Which of 10 crystals with the wurtzite structure has a minimum optical phonon frequency of 45 cm⁻¹, to within 9 cm⁻¹? We calculate the minimum optical phonon frequency for one candidate at a time, using PBEsol in Quantum ESPRESSO 7.5.

From earlier calculations we have the mean nearest-neighbour distance for each candidate. These values are shown below.

| candidate | mean nearest-neighbour distance (Å) |
|---|---|
| BSb | 2.257 |
| AgBr | 2.658 |
| MgSe | 2.567 |
| AgI | 2.792 |
| AlP | 2.365 |
| AlAs | 2.457 |
| AlN | 1.893 |
| SiC | 1.883 |
| BeTe | 2.424 |
| LiBr | 2.514 |

For crystals with the wurtzite structure, earlier results indicate that mean nearest-neighbour distance and minimum optical phonon frequency mostly run against each other. A larger mean nearest-neighbour distance tends to mean a smaller value of minimum optical phonon frequency, and we let this steer the search.

For AgI, our first candidate, the result is 21 cm⁻¹. The value lies below the target, so the next candidate should have a smaller mean nearest-neighbour distance. We take AgBr, with 2.658 Å, and obtain 18 cm⁻¹. The step to AgBr went against the rule of thumb and away from the target. The mean nearest-neighbour distance alone does not settle the matter, so we go on. We are below the target and therefore move to a smaller mean nearest-neighbour distance. For MgSe, at 2.567 Å, we find 54 cm⁻¹. We have therefore found the crystal we were looking for, after three runs in total.